Find the share of W replaced by Nb for which the lattice parameter a of Ta3W5 (Pmmm) equals 3.242 Å, within 0.004 Å. The calculations use PET-OMat-S and run in UPET 0.3.1. A calculation is possible at 0, 20, 60, 80 and 100 %, but at no other setting.

The first setting is 100 %. The value there is 3.320 Å.
Step 2. The value from the first run is too high. That run used an end setting, so all remaining settings lie on one side of it. We take 80 % next. The result is 3.294 Å.
The direction was right. The step was too small. A run at 20 % gives 3.245 Å.
That is within the tolerance, and no further run is needed.

The table below lists all runs described above, in the order in which they were made.

```
share replaced (%)  a (Å)
100                 3.320
80                  3.294
20                  3.245
```